### Finding the biaxial strain in the (0001) plane that gives GaAlN2 (P3m1) a target mean nearest-neighbour distance

This search looks for the biaxial strain in the (0001) plane that brings the mean nearest-neighbour distance of GaAlN2 (P3m1) to 1.9225 Å within 0.0008 Å, using VASP 6.6.1 with PBEsol. You can choose from 0, +0.8, +1.6 and +2.4 %. Other settings cannot be run.

To begin, we calculate at +2.4 %. The result is 1.9281 Å. Running +1.6 % next gives 1.9225 Å. This setting was chosen because the value was too high and stretching a crystal usually moves its atoms apart. The result falls within the tolerance, which completes the search.